Finding a crystal with a wanted maximum zone-centre phonon frequency without LO shift among crystals that contain tellurium

We search 9 crystals that contain tellurium for a maximum zone-centre phonon frequency without LO shift of 206 cm⁻¹, within 10 cm⁻¹. Candidates are calculated one by one with PET-OMAD-S+D3(BJ) in UPET 0.3.1. The table gives the known mean atomic mass of each candidate.

```
candidate         mean atomic mass (u)
W2Mo2TeS7 (P3m1)                    76
BiSbTeSe2 (R3m)                    123
Be2TeS (P-4m2)                      44
Zn5Te2Se2S (R3m)                    77
Cd2TeSe (R3m)                      108
Zn3Te2Se (P3m1)                     88
MoTeSe (Cm)                        101
CuSbTe2 (Pnma)                     110
As2Te2S (R3m)                       87
```

A guide for crystals that contain tellurium: when the mean atomic mass is higher, the maximum zone-centre phonon frequency without LO shift is mostly lower. Earlier results show this.

First comes Be2TeS, with a result of 595 cm⁻¹. The result exceeds the target, so a higher mean atomic mass is needed. CuSbTe2 has 110 u and gives 210 cm⁻¹. The target was 206 cm⁻¹, and this crystal meets it. We stop after two runs.